Using PBE in CP2K, I searched for the biaxial strain in the (10-10) plane at which ScGaInN3 (P3m1) has a volume per atom of 11.32 Å³, within 0.02 Å³. My runs can be set up at -2.4, -1.6, -0.8 and 0 % and nowhere else.

The first run, at 0 %, gives 11.54 Å³. The current value is too high. From physics, stretching a crystal usually gives it more volume. The next setting is therefore −0.8 %, and there the value is 11.42 Å³. Drawing a straight line through the last two points puts the target at about −1.47 %. At −1.6 %, the closest available setting, the result is 11.31 Å³. This is within the tolerance, so I ended the search here.